The aim was a static permittivity of 32.7 for La2O3 (P-3m1), within 0.1, by adjusting the biaxial strain in the (0001) plane. All runs were PBE calculations in VASP. I should mention that I'm limited to -0.5, 0, +0.5 and +1 %, and runs at any other setting aren't possible.

At 0 %, the starting point, the result was 30.8. This falls short of the target. With only one point it is unclear in which direction to move, so the next run was at −0.5 %, which gave 30.0.

Going by a straight line through the two most recent runs, the target should lie near +1.19 %. I used the nearest available setting, +1 %, which gave 32.7. That falls within the tolerance, so no further runs were needed.

All the runs are set out below in chronological order.

```
strain (%)  static relative permittivity
0                                   30.8
−0.5                                30.0
1                                   32.7
```